The target is a maximum zone-centre phonon frequency without LO shift of 361 cm⁻¹ with a tolerance of 30 cm⁻¹, among 11 crystals of four elements. Calculations use WC in SIESTA, one candidate at a time. Each candidate's volume per atom is already available from earlier calculations, as shown here.

```
candidate   structure  volume per atom (Å³)
CdHgSeS          P3m1                 27.35
Sn4TeSe2S        Pmm2                 27.60
TiTaCN         P4/mmm                 10.30
GaCuSeO           R3m                 16.37
K2ZnCdBi2       P-6m2                 34.23
Zn3CdSeS3        P3m1                 21.61
Sr3ZrTi2O9      P-3m1                 12.57
CdHgTeSe         Pmm2                 31.71
Sc2AgAsSe2      I-4m2                 27.05
Na2PIO8            P3                 27.88
ZnSnTeSe         P3m1                 32.89
```

In earlier results on crystals of four elements, the maximum zone-centre phonon frequency without LO shift was mostly lower for those with a larger volume per atom. This trend guides the choice. CdHgSeS is calculated first and gives 265 cm⁻¹. This is too low, so the next candidate has a smaller volume per atom: Sc2AgAsSe2, at 27.05 Å³. It gives 275 cm⁻¹. The last result is below the target, so Zn3CdSeS3 follows, whose volume per atom of 21.61 Å³ is smaller. It yields 336 cm⁻¹. With this result, the crystal fits the target of 361 cm⁻¹, and no further candidates are needed. The search took three runs.